In this exercise we look for the pressure at which Mg2TiO4 (spinel) has a density of 3.62 g/cm³, within 0.01 g/cm³. The calculations are done with PET-OMAD-S in UPET 0.3.1. Only the settings 0, 2.5, 5, 7.5 and 10 GPa are open to calculation, so the search proceeds over this list alone.

At 2.5 GPa, the starting point, the result is 3.68 g/cm³. At this stage the value is too high. It is known that pressure raises the density, and so the setting 0 GPa should bring the value closer to the target. The run gives 3.62 g/cm³. The result lies within the tolerance, and the search for 3.62 g/cm³ is complete after two runs.